Search among crystals of three elements for a given density of states at the Fermi level

Task: among 8 crystals of three elements, find one with a density of states at the Fermi level of 0.22 states/eV per atom ± 0.03 states/eV per atom. Candidates are calculated one by one with MS2 in VASP 6.6.1. The calculations used structures previously relaxed with PBEsol.

The candidates are listed with their known mean atomic masses:

| candidate | structure | mean atomic mass (u) |
|---|---|---|
| In2AgN | P4/mmm | 87.9 |
| CaLa3In4 | I4mm | 114.5 |
| Na2AgN | P4/mmm | 42.0 |
| LiLa3In4 | I4mm | 110.4 |
| La3ScIn4 | I4mm | 115.1 |
| LaCo2As2 | I4/mmm | 81.3 |
| AgHg2N | P4/mmm | 130.8 |
| TaNbN2 | P-6m2 | 75.5 |

Among crystals of three elements, earlier results indicate that a higher mean atomic mass mostly goes with a higher density of states at the Fermi level. The choice of candidates was guided by this.

1. The search begins with LiLa3In4, which gives 0.84 states/eV per atom.
2. Too high. Next is Na2AgN, whose mean atomic mass is lower (42.0 u). Result: 0.22 states/eV per atom.

The crystal sought is therefore this one. No further candidates were examined.